The aim here is to find the biaxial strain in the (001) plane for which ZrNb2Pb3O9 (P4/mmm) has a mean nearest-neighbour distance of 2.2285 Å, within 0.0020 Å, using PET-OMat-S calculations in UPET 0.3.1. Runs are limited to -2, -1, 0, +1 and +2 %, and no intermediate settings are available.

Starting at +1 %, we obtain 2.2361 Å. So far the value is too high. It is known that stretching a crystal usually moves its atoms apart. The search therefore moves to 0 %, which gives 2.2296 Å. This lies within the tolerance, and the search is complete after two runs in total.